# Finding the biaxial strain in the (0001) plane that gives ZrSi (NiAs type) the right in-plane stress

To settle which biaxial strain in the (0001) plane yields an in-plane stress of 1.243 GPa for ZrSi (NiAs type), within 0.200 GPa, a series of LDA calculations was run in CP2K. Runs are available at -1.6, -0.8, +0.8 and +1.6 % and at no other settings.

To begin with, a run at +1.6 % gives 2.360 GPa. It is known that more stretching needs more tensile stress. Since the value found so far is too high, the search shifts accordingly to -0.8 %, where the result is -1.129 GPa. A linear estimate from the last two runs points to roughly +0.83 %, so the next run uses the nearest available setting, +0.8 %, and yields 1.166 GPa. This result is close enough to the target of 1.243 GPa, and the search stops.